**Band gap of AlGa2As3 (P3m1) as a function of biaxial strain in the (0001) plane**

This search determines the biaxial strain in the (0001) plane that brings the band gap of AlGa2As3 (P3m1) to 1.381 eV (tolerance 0.002 eV). Each run is an rSCAN calculation in GPAW. The geometries come from a prior relaxation with PBEsol. Runs are available only at -2.25, -1.5, -0.75 and 0 %.

The search starts at 0 %, where the value is 1.230 eV. A run at one limit of the range gave a value that is too low. The search can only move inward from there. Next comes -1.5 %, with a result of 1.375 eV.

Moving on in the same direction to -2.25 % gives 1.385 eV. No setting meets the target. The neighbours -2.25 % and -1.5 % bracket 1.381 eV without either falling within the tolerance. -2.25 % comes closest, at 1.385 eV, and linear interpolation places the target near -1.95 %.